One by one, 9 crystals of space group Aea2 are calculated with PBE+U in VASP, with the goal of finding a lattice parameter a of 5.615 Å within 0.030 Å.

The following table gives the mean atomic mass, already available for all candidates.

| candidate | mean atomic mass (u) |
|---|---|
| Sr3TaMnO7 | 50.9 |
| SrNb2Fe2O9 | 37.8 |
| MnCu5O4 | 43.7 |
| Li5CoO4 | 15.8 |
| SrTa2Cr2O9 | 49.8 |
| Sr3TaCoO7 | 51.2 |
| CaV2Bi2O9 | 50.3 |
| Sr3NbCoO7 | 43.9 |
| Sr3VCoO7 | 40.4 |

Earlier results for crystals of space group Aea2 show that those with a higher mean atomic mass mostly have a larger lattice parameter a. This trend guides the choice among the candidates.

For Li5CoO4, the first candidate, the calculated lattice parameter a is 4.708 Å.

Being below the target, this result leads us to MnCu5O4, which has a higher mean atomic mass of 43.7 u. The calculation returns 4.745 Å.

As the value is too low, the next candidate should have a higher mean atomic mass. For Sr3TaCoO7, with 51.2 u, the calculation gives 5.588 Å.

This crystal is therefore the one being looked for, and the search stops.